## A search among crystals of two elements for a given density of states near the Fermi level: progress report

The question is which of 11 crystals of two elements has a density of states near the Fermi level of 0.70 states/eV per atom, within 0.03 states/eV per atom. We calculate the density of states near the Fermi level with r2SCAN+SOC in the unnamed code, one candidate at a time. Before these calculations, the structures had already been relaxed with PBEsol.

For each candidate we already know the mean atomic mass, as shown below.

```
candidate  structure  mean atomic mass (u)
Ta2C            R-3m                124.64
Si5Pb3          Amm2                 95.25
WSi2          I4/mmm                 80.00
ZrHf3           Pmm2                156.67
Ta3V            P2/m                148.45
Ga3Au          Fm-3m                101.53
LuBr2       fluorite                111.59
TaGe           I-4m2                126.79
NbW5            Cmmm                168.68
Ga3Au           Amm2                101.53
YC2           P6/mmm                 37.64
```

Earlier results for crystals of two elements show that those with a higher mean atomic mass mostly have a higher density of states near the Fermi level. We use this to guide the choice of candidates.

Our first calculation was for YC2. Its density of states near the Fermi level is 0.42 states/eV per atom.

Too low. We therefore moved to a higher mean atomic mass and took WSi2, with 80.00 u. It yields 0.07 states/eV per atom.

For WSi2 the value went the wrong way, which shows that the mean atomic mass alone does not decide the outcome. Since the value is too low, we picked ZrHf3, which has a higher mean atomic mass of 156.67 u. The result is 0.70 states/eV per atom.

This crystal meets the target within the tolerance, so no further candidates were needed after three runs.